Selecting from crystals of space group I-4 by mean nearest-neighbour distance

Among 12 crystals of space group I-4, we seek one whose mean nearest-neighbour distance is 2.655 Å, to within 0.040 Å. Runs in the unnamed plane-wave code with PBEsol give the mean nearest-neighbour distance candidate by candidate.

The mean atomic mass of each candidate, known beforehand, appears below.

```
candidate   mean atomic mass (u)
GaInTe5                      118
Ca2MgGe2Pb                    76
GaInAg2Te4                   114
MgZnCd2Se4                    79
BPO4                          18
Cd4HgS5                       81
InAu2BS4                      81
Al2GaInN4                     37
Zr2SiGeO8                     34
Zr2NbVO8                      38
In2AgAuS4                     83
Tl2CuAgTe4                   136
```

The choice follows a trend seen in earlier results for crystals of space group I-4. Those with a higher mean atomic mass mostly have a larger mean nearest-neighbour distance.

1. The search begins with MgZnCd2Se4, whose mean nearest-neighbour distance is 2.509 Å.
2. That is too low, so the next candidate has a higher mean atomic mass: In2AgAuS4, at 83 u. It gives 2.483 Å.
3. The result for In2AgAuS4 breaks the expected trend and moves away from the target, so more than the mean atomic mass counts. Since the value is too low, we choose GaInAg2Te4, whose mean atomic mass is higher at 114 u. Its result is 2.687 Å.

That is within the tolerance, so this crystal is the one sought. The search stops here.